The task is to find the pressure at which Y2InN3 (P-3m1) has a static permittivity of 39, within 1, using PBEsol in the unnamed plane-wave code. Calculations are available only at 0, 5, 10 and 15 GPa.

The first result, at 0 GPa, is 43.
At the first setting, which lies at one end of those available, the value is too high. It follows that the next candidate is 10 GPa. This run gives 36.
A linear estimate from the last two runs puts the target near 5.7 GPa. The closest available setting is 5 GPa, which gives 39.
This is within the tolerance, so the search ends after three runs.